# Adjusting thickness of a hydrogen-capped film with (10-10) faces to obtain a given band gap for SiGe3 (P6_3mc)

The question is at which thickness of a hydrogen-capped film with (10-10) faces the band gap of SiGe3 (P6_3mc) reaches 2.338 eV, within 0.060 eV. I answer it with HSE06@PBE calculations in GPAW. Before these calculations, I had relaxed the crystal structures with PBE. I can run the calculations only at the following settings: 3.5, 7, 10.4 and 13.9 Å.

The first run, at 10.4 Å, gives 1.400 eV. This is too low. With only one run, I cannot tell which way to go, so I try 13.9 Å next. It gives 1.224 eV. I reverse the direction and run at 7 Å. It yields 1.663 eV. I continue further in the same direction, to 3.5 Å. The result is 2.352 eV. This is within the tolerance, so I stop here.